Lattice parameter a of Si4Ge3Sn4C5 (Pm) and the share of Sn replaced by Pb required for a given value

The task is to find the share of Sn replaced by Pb at which Si4Ge3Sn4C5 (Pm) has a lattice parameter a of 6.5823 Å, to within 0.0200 Å. The answer is sought through MACE-MPA-0 calculations in MACE. Results can be obtained at 0, 25, 50, 75 and 100 % and at no other setting.

Starting at 50 %, one obtains 6.5302 Å. Since the result is too low and its trend with the setting is not yet known, a further run follows at 0 %, with 6.4230 Å. The straight line through the two most recent results meets the target at about 74 %. The nearest possible setting is 75 %, and it gives 6.6249 Å. The target of 6.5823 Å lies between the results for 50 % and 75 %, which are neighbouring settings, but neither falls within the tolerance. The closer of the two is 75 %, at 6.6249 Å. A linear interpolation between them reaches the target at about 64 %.